For CdSe (wurtzite), we vary the share of Cd replaced by Hg and calculate the Poisson's ratio with Stillinger-Weber in LAMMPS until it meets 0.310, within 0.004. We can run calculations only at 0, 16.7, 66.7, 83.3 and 100 %.

The first run, at 83.3 %, gives 0.325. The value lies above the target. A single run gives no direction, so we try 66.7 % next and obtain 0.312. The result matches the target of 0.310 within the tolerance, and the search stops after two runs.